This search asks which of 12 crystals of space group P3m1 has a shear modulus of 9.72 GPa, within 2.00 GPa. We calculate the shear modulus with SevenNet-0 in SevenNet 0.13.0, one candidate at a time.

Earlier calculations supply these values of the mean nearest-neighbour distance for the candidates:

| candidate | mean nearest-neighbour distance (Å) |
|---|---|
| CoNiIrSi6 | 2.33 |
| MnFe2Ni | 2.44 |
| AlGa2Sb3 | 2.69 |
| Hg2SeS | 2.63 |
| ZnCd2HgS4 | 2.50 |
| ZrSi5Ge3C3 | 2.09 |
| CoNiAsP | 2.33 |
| Al4SbAs2P | 2.46 |
| AlBAsN | 1.78 |
| MgZn5Se3S3 | 2.42 |
| Zn3Cd3Se2S4 | 2.46 |
| Ta2NbVC2 | 2.14 |

In earlier results, crystals of space group P3m1 whose mean nearest-neighbour distance is larger mostly show a shear modulus that is lower. The choice of candidates relies on this.

The search begins with Zn3Cd3Se2S4, which gives 18.55 GPa.

Too high, so we choose ZnCd2HgS4, whose mean nearest-neighbour distance is larger at 2.50 Å. Its result is 15.93 GPa.

To bring the value down, the next candidate is Hg2SeS, with a larger mean nearest-neighbour distance of 2.63 Å. It gives 10.47 GPa.

That matches the target of 9.72 GPa within the tolerance, and the search ends after three runs.